Target: a volume per atom of 14.951 Å³ for Ta4V6SiGe (P-3m1), within 0.020 Å³, reached by adjusting the biaxial strain in the (0001) plane. Each run is an r2SCAN calculation in VASP 6.6.1. Only the settings -1, 0, +1 and +2 % can be used for runs.

First, 0 % is tried, giving 14.776 Å³.

So far the result is too low. It is known that stretching a crystal usually gives it more volume. The next setting was therefore +1 %, which gave 14.943 Å³. With this, the target of 14.951 Å³ is matched within the tolerance. The search ends here.